To find a band gap of 1.062 eV within 0.200 eV among 11 crystals of space group C222_1 that contain phosphorus, we calculated the candidates one at a time with PBE in VASP. For each candidate, the mean atomic mass is already available:

| candidate | mean atomic mass (u) |
|---|---|
| Ga3Sb2P | 80.6 |
| AlPO4 | 20.3 |
| In3SbP2 | 88.0 |
| GaIn2P3 | 65.4 |
| AlGaBP3 | 33.4 |
| Ga3AsP2 | 57.7 |
| AlInBAs2P | 55.6 |
| Al3As2P | 43.6 |
| AlGa2P3 | 43.2 |
| AlGa2AsPN | 47.7 |
| GaPO4 | 27.4 |

The choice is guided by earlier results for crystals of space group C222_1 that contain phosphorus, where the band gap is mostly smaller when the mean atomic mass is higher. The first candidate is GaPO4, with a band gap of 4.412 eV. Too high. We move to a higher mean atomic mass and try GaIn2P3 (65.4 u), which gives 0.721 eV. A straight line through the last two results puts the target at a mean atomic mass of about 61.9 u. Of the crystals left, Ga3AsP2 comes nearest (57.7 u) and gives 1.088 eV. That matches the target of 1.062 eV, so the search ends here.